Finding the biaxial strain in the (001) plane at which Mg2ZnO3 (Immm) reaches a wanted maximum zone-centre phonon frequency without LO shift

Using VASP 6.6.1 with PBEsol, we search for the biaxial strain in the (001) plane at which the maximum zone-centre phonon frequency without LO shift of Mg2ZnO3 (Immm) equals 476.7 cm⁻¹, allowing 2.0 cm⁻¹. Runs can be performed at 0, +1.5, +3 and +4.5 %, but not at any intermediate setting.

We start at 0 %, which gives 488.4 cm⁻¹. The first run used an end setting of the range and gave a value that is too high, so only settings on one side remain. We therefore continue with +1.5 %, which gives 480.4 cm⁻¹. Not far enough yet. Continuing to +3 % gives 472.3 cm⁻¹. Between the neighbouring settings +1.5 % and +3 % the result passes through 476.7 cm⁻¹, yet neither run falls within the tolerance. Of the two, +1.5 % is closer, giving 480.4 cm⁻¹. Interpolating linearly, we expect the target at roughly +2.2 %.

Here is the full list of runs, in the same order as they were made.

```json
[
  {"strain (%)": 0, "max. phonon at Γ, no LO shift (cm⁻¹)": 488.4},
  {"strain (%)": 1.5, "max. phonon at Γ, no LO shift (cm⁻¹)": 480.4},
  {"strain (%)": 3, "max. phonon at Γ, no LO shift (cm⁻¹)": 472.3}
]
```